### Target minimum direct gap in crystals that contain silicon: candidate search

Which of 14 crystals that contain silicon has a minimum direct gap of 1.6 eV, within 0.2 eV? The minimum direct gap is calculated with r2SCAN in GPAW for one candidate at a time. Earlier calculations give the following values of formation energy for the candidates.

| candidate | structure | formation energy (eV/atom) |
|---|---|---|
| Cd4SiSnO8 | P2/m | -1.668 |
| Sr2Si | antifluorite | -0.461 |
| AlSiP3 | Pnma | -0.377 |
| SiGeO4 | P-6m2 | -2.230 |
| Zn2SiH2O5 | Imm2 | -1.854 |
| Si5Ge7P16 | P1 | 0.070 |
| Si5Ge3Sn2 | Cm | 0.070 |
| Ru4SiGe3 | R3 | -0.365 |
| TiSiO4 | Cmc2_1 | -3.033 |
| CaGaSiH | P3m1 | -0.440 |
| Si14GeC | P-4m2 | 0.083 |
| SiC | P4_2/mnm | -0.238 |
| SiGeSn2O8 | C2/m | -2.006 |
| Si3Sn2 | C2/m | 0.114 |

Earlier results for crystals that contain silicon show that those with a higher formation energy mostly have a smaller minimum direct gap. This guides the choice of candidates.

The first candidate is Si5Ge3Sn2, with a minimum direct gap of 0.6 eV. Below target. CaGaSiH, whose formation energy is lower at -0.440 eV/atom, gives 1.6 eV. With a target of 1.6 eV, this crystal meets the criterion, and no further crystals are needed.